Transverse strain of AlCuTe2 (I-42d) as a function of strain along [110] under uniaxial stress

Using PBEsol in SIESTA, I searched for the strain along [110] under uniaxial stress at which AlCuTe2 (I-42d) has a transverse strain of 0.345 %, within 0.070 %. My runs can be set up at -2.4, -1.2, +1.2 and +2.4 % and nowhere else.

A first calculation at +2.4 % gives −0.733 %.

So far the value is too low. Since a crystal that is stretched in one direction usually shrinks across it, I moved to −1.2 %, which gives 0.371 %.

I accepted this value, since it lies within the tolerance, and made no further runs.

Between the runs, an interpolation puts exactly 0.345 % at about −1.12 %.